## Crystals of four elements: screening for a target Young's modulus

This entry records a search among 11 crystals of four elements for one with a Young's modulus of 236.3 GPa, to within 6.0 GPa. Candidates are calculated one after another using PET-OMat-S in UPET 0.3.1.

For each candidate, the volume per atom is available from earlier work and is summarised here.

| candidate | structure | volume per atom (Å³) |
|---|---|---|
| Ni2CuAuSn2 | P-3m1 | 15.665 |
| Al3GaSb3As | R3m | 28.440 |
| Co2NiPtSi8 | P2/m | 13.719 |
| Fe4Co2AgAu | Pmmm | 13.254 |
| BaSrIn4Sb4 | P-3m1 | 36.041 |
| Ti2NbAl3Co2 | Pmm2 | 14.632 |
| AlGa4Sb2As3 | R3m | 26.337 |
| InAgAu2Sn4 | P2/m | 25.848 |
| Cd3HgSe2S2 | Pmm2 | 28.193 |
| Sr2HfMnO6 | I4/m | 12.600 |
| Mn2FeSiC | P4/mmm | 10.329 |

Previous results for crystals of four elements point to an opposing tendency, namely that a larger volume per atom mostly accompanies a lower Young's modulus. This informs the choice.

The search began with Co2NiPtSi8. Its Young's modulus came out as 120.7 GPa. The result falls short of the target. The next candidate is therefore Mn2FeSiC, whose volume per atom is smaller at 10.329 Å³. Its result was 232.3 GPa. This identifies the crystal in question, and no further candidates were examined.